Here is our question. At which biaxial strain in the (001) plane does the minimum direct gap of Ba2TiSnO6 (Fm-3m) reach 2.785 eV, within 0.010 eV? We answer it with AM05 calculations in SIESTA. Keep in mind that only a few settings are available. They are -2.25, -1.5, -0.75 and 0 %.

The first run is at 0 %. It gives 2.706 eV.
A result that is too low at the outermost setting leaves only one direction open. The subsequent run therefore used -0.75 %, for which the value was 2.783 eV.
The result is close enough to the target of 2.785 eV. We can stop the search now.